Using VASP with PBEsol, we search for the pressure at which the mean nearest-neighbour distance of Zn3P2 (Ia-3) equals 2.29 Å to within 0.01 Å. Calculations can be run only at the settings 0, 5, 10, 15 and 20 GPa.

At 15 GPa, the first calculation yields 2.26 Å. The result is too low. Physics helps with the next choice here: pressure usually brings the atoms closer together. Following this, we move to 5 GPa, which gives 2.31 Å.

A straight line through the last two runs reaches the target at about 9.0 GPa. The nearest setting available is 10 GPa, which gives 2.28 Å. That lies close enough to the target of 2.29 Å, and the search is complete after three runs.